The task is to find the pressure at which Co3IrSi3Ge (R3) has a lattice parameter c of 7.98 Å, within 0.01 Å, using PBE in GPAW. The choice is limited to 0, 2.5, 5, 7.5 and 10 GPa, since runs are possible only there.

The first run, at 5 GPa, gives 7.96 Å.

2.5 GPa comes next and gives 7.98 Å. It was chosen because the value so far is too low and pressure usually shortens the lattice parameters. This meets the target of 7.98 Å within the tolerance after two runs.